Using PET-MAD-S 1.6 in UPET, the mean nearest-neighbour distance of 14 crystals of space group P3m1 that contain nitrogen is calculated one at a time until one comes to 1.99 Å, within 0.02 Å. Here are the candidates with their mean atomic masses, which are known in advance:

| candidate | mean atomic mass (u) |
|---|---|
| NbMo3C2N2 | 54.1 |
| Al6PN5 | 21.9 |
| MgSnN2 | 42.8 |
| TaAlCN | 58.5 |
| Al6SbAs3N2 | 44.7 |
| Ga3InN4 | 47.5 |
| Al2InN3 | 35.1 |
| ScGa2B3N6 | 25.1 |
| ScAlIn2N4 | 44.7 |
| Al3B3PN5 | 17.9 |
| YScAlN3 | 33.8 |
| ScAl2BN4 | 20.7 |
| AlGaIn2N4 | 47.8 |
| AlB2N3 | 15.1 |

The choice was guided by earlier results for crystals of space group P3m1 that contain nitrogen, where those with a higher mean atomic mass mostly had a larger mean nearest-neighbour distance.

First came Ga3InN4. Its mean nearest-neighbour distance came out at 1.96 Å.

The value is too low, so the next choice was AlGaIn2N4, whose mean atomic mass is higher at 47.8 u. It came out at 1.99 Å.

Since that is close enough to 1.99 Å, this crystal is the one the search was meant to find, and the search ends after two runs.